**A chosen surface energy sought among films that contain magnesium**

Calculations with MACE-MPA-0 in MACE, one candidate at a time, look for a surface energy of 0.828 J/m² within 0.030 J/m² among 14 films that contain magnesium.

The mean nearest-neighbour distance of the candidates, from earlier calculations:

```
candidate          crystal structure    film  mean nearest-neighbour distance (Å)
MgZn3O4(010)                      Cm   8.2 Å                               1.9491
SrMgTeSe(11-20)                  R3m   8.7 Å                               2.7601
MgS(110)                   rock salt  14.6 Å                               2.5396
MgO(110)                 zinc blende   4.9 Å                               1.9269
MgZnTe2(100)                  Pmn2_1   8.9 Å                               2.6778
Mg3ZnO4(110)                  P4/mmm   6.4 Å                               2.1229
MgBe3O4(010)                      Cm   7.1 Å                               1.6375
Mg3Te2Se(10-10)               P6_3mc  11.7 Å                               2.6690
MgBeHgS3(11-20)                 P3m1   5.8 Å                               2.2561
MgZn2Cd3O6(10-10)               P31m  15.2 Å                               2.0282
MgCu2O3(010)                    Pmmn   9.5 Å                               1.9626
MgZn5O6(100)                      C2  14.5 Å                               1.9690
MgZnCdO3(11-20)                 P3m1   8.3 Å                               1.9875
MgAu2Sn2Pb(11-20)                R3m   6.9 Å                               2.8082
```

Previous results for films that contain magnesium mostly pair a larger mean nearest-neighbour distance with a lower surface energy, and candidates are chosen accordingly. MgZn2Cd3O6(10-10) first. Its surface energy comes out as 0.559 J/m². Below the target, so a smaller mean nearest-neighbour distance is tried next. MgBe3O4(010), at 1.6375 Å, gives 0.895 J/m². The value is above the target, so the next candidate has a larger mean nearest-neighbour distance. This is MgO(110) (1.9269 Å), which gives 1.393 J/m². Contrary to the rule of thumb, MgO(110) moved the result away from the target. Something besides mean nearest-neighbour distance matters here. The search goes on. Since the value is too high, the next choice is MgZnCdO3(11-20), with a larger mean nearest-neighbour distance of 1.9875 Å. The result is 0.853 J/m². Close enough to 0.828 J/m², so this is the crystal sought.